# Finding the pressure that gives SiC (wurtzite) a chosen mean nearest-neighbour distance

The task is to find the pressure at which the mean nearest-neighbour distance of SiC (wurtzite) reaches 1.8558 Å, within 0.0020 Å. We answer this with PBEsol calculations in ABINIT. Calculations are available only at the following settings: 0, 5, 10 and 20 GPa.

A first run at 0 GPa yields 1.8822 Å.

The current value is too high. Since pressure usually brings the atoms closer together, the next setting has to lie on the side that corrects this, which is 5 GPa. It gives 1.8689 Å.

A straight line through the last two runs reaches the target at about 9.9 GPa. The nearest setting available is 10 GPa, which gives 1.8566 Å.

The result is within the tolerance, which ends the search.